# Matching a set band gap within a group of crystals of space group P2_1/m that contain oxygen

A band gap of 1.020 eV, within 0.100 eV, is sought among 12 crystals of space group P2_1/m that contain oxygen. Candidates are calculated one after another with LDA in SIESTA. For each candidate, the volume per atom was calculated earlier. These values appear below.

```
candidate  volume per atom (Å³)
AgBiO2                    17.17
K4SiSnO6                  14.97
SnPbO2                    18.25
PbSeO3                    15.14
MgSnO2                    15.49
TaVO5                     12.46
ZnSnO2                    14.44
MoO3                      11.84
BaSO3                     15.05
PbSO3                     13.72
ZrHfO4                    10.72
CdSnO2                    16.51
```

Earlier results for crystals of space group P2_1/m that contain oxygen suggest a rule. A larger volume per atom mostly comes with a smaller band gap. Candidates were chosen with this in mind.

First, PbSO3 is tried. It gives a band gap of 3.361 eV. This lies above the target. A larger volume per atom is needed. AgBiO2 has 17.17 Å³ and gives 1.029 eV. This is the crystal that was looked for. No further crystals were checked.